The task is to find, among 15 point defects in crystals that contain zinc, a crystal whose gap between filled and empty levels is 2.2 eV within 0.2 eV. Each candidate is computed in turn with HSE06 in the unnamed plane-wave code. Before starting, we collect the distance to the site's neighbours of each candidate from earlier calculations in a table.

| candidate | crystal structure | defect | mean distance to neighbours (Å) |
|---|---|---|---|
| ZnCu2SiSe4 | Pmn2_1 | Sb-doped, cell of 32 atoms | 2.64 |
| ZnSe | wurtzite | Ge-doped, cell of 36 atoms | 2.69 |
| ZnHgSn2Sb4 | I-4 | Al-doped, cell of 32 atoms | 2.69 |
| ZnGeAs2 | I-42d | Pb-doped, cell of 40 atoms | 2.66 |
| ZnAg2I4 | Pmn2_1 | Ga-doped, cell of 28 atoms | 2.82 |
| ZnWO4 | P2/c | Mo-doped, cell of 24 atoms | 1.94 |
| ZnTe | zinc blende | Mo-doped, cell of 32 atoms | 2.66 |
| Zn2GeSnAs4 | I-4 | Pb-doped, cell of 40 atoms | 2.68 |
| ZnS | zinc blende | 6.25% Rh | 2.39 |
| ZnGeO3 | R3c | P-doped, cell of 40 atoms | 2.20 |
| TiZnO3 | R3c | Zr-doped, cell of 40 atoms | 2.02 |
| ZnAl2O4 | spinel | S-doped, cell of 28 atoms | 2.22 |
| Ba3ZnN2O | P4/mmm | P-doped, cell of 28 atoms | 2.13 |
| ZnGaNO | Pca2_1 | P-doped, cell of 32 atoms | 2.24 |
| InGaZnO4 | R3m | Au-doped, cell of 28 atoms | 2.21 |

Here we rely on earlier results for point defects in crystals that contain zinc, in which a larger distance to the site's neighbours mostly goes together with a smaller gap between filled and empty levels.

We begin with Pb-doped Zn2GeSnAs4 and obtain 0.7 eV. As the value falls short of the target, the next candidate should have a smaller distance to the site's neighbours. This is ZnS with 6.25% Rh, at 2.39 Å, which gives 2.1 eV. The search ends with ZnS with 6.25% Rh at 2.1 eV, after two runs.